One candidate at a time, PBEsol runs in the unnamed code look for a crystal among 8 crystals that contain lithium with a longitudinal speed of sound of 6.3 km/s, within 0.1 km/s. The table lists the volume per atom of each candidate, as known from earlier calculations.

```
candidate,structure,volume per atom (Å³)
LiAlTe2,I-42d,29.457
Li2YSbTe4,P2/m,27.490
NaLi3I4,Pm-3m,27.711
NaLi2TaSe3S,Cm,33.420
LiAl3As2Se2,P-4m2,22.817
LiTa2AgSe6,R3,21.824
Li2FeO2,Immm,9.343
Li9Bi2Sb,Immm,17.945
```

Earlier results for crystals that contain lithium show that a larger volume per atom mostly goes with a lower longitudinal speed of sound, which guides the choice.

First up is LiAlTe2, at 3.4 km/s.

The result is too low. Next comes Li9Bi2Sb, whose volume per atom is smaller (17.945 Å³). It gives 3.7 km/s.

To go up, the next choice is Li2FeO2, whose volume per atom of 9.343 Å³ is smaller. It gives 6.9 km/s.

Outcome: none. By the search rule and the results so far, the volume per atom should lie between 9.343 Å³ and 17.945 Å³. No remaining candidate has a volume per atom in that interval. The nearest value came from Li2FeO2 (6.9 km/s).